**Identifying one of the crystals with the Heusler structure with a specified density of states near the Fermi level**

This entry records a search among 8 crystals with the Heusler structure for one with a density of states near the Fermi level of 0.59 states/eV per atom, to within 0.02 states/eV per atom. Candidates are calculated one after another using v2-sregTM in VASP. Structural relaxation was carried out separately, with r2SCAN, before the present calculations.

The mean atomic mass is already known for every candidate and is listed below.

| candidate | mean atomic mass (u) |
|---|---|
| Ti2AlMo | 55 |
| Ti2NiMo | 63 |
| AuPd2Sn | 132 |
| LiPd2Sn | 85 |
| AgPd2Sn | 110 |
| NiPd2Sn | 98 |
| Ti2CuMo | 64 |
| Ti2RuMo | 73 |

In earlier work on crystals with the Heusler structure, crystals with a higher mean atomic mass have mostly shown a lower density of states near the Fermi level. The next candidate is chosen with this in mind. Starting with AuPd2Sn, the result was 0.38 states/eV per atom. As the value is too low, the search moved to a lower mean atomic mass, choosing AgPd2Sn (110 u). The calculation gave 0.38 states/eV per atom. Too low. Following the rule of thumb, Ti2RuMo was chosen next for its lower mean atomic mass of 73 u, and it gave 0.98 states/eV per atom. Drawing a straight line through the previous two results pointed to a mean atomic mass of about 97 u. Among those left, NiPd2Sn (98 u) was closest. Its result was 0.58 states/eV per atom. The result matches the target of 0.59 states/eV per atom, so this is the crystal that was looked for. The search took four runs.